For NiSi3P4 (I-42m), the biaxial strain in the (001) plane that gives a minimum direct gap of 0.57 eV, within 0.01 eV, is sought here with r2SCAN in GPAW 26.7.0. Calculations can be carried out only at the following settings: -1, 0, +1 and +2 %.

The search starts at 0 %, which gives 0.63 eV. Too high so far. With only one run the direction is unknown, so -1 % is tried next and gives 0.67 eV. Wrong direction. At +2 %, on the other side, the result is 0.57 eV. The search is complete, since this value is within the tolerance.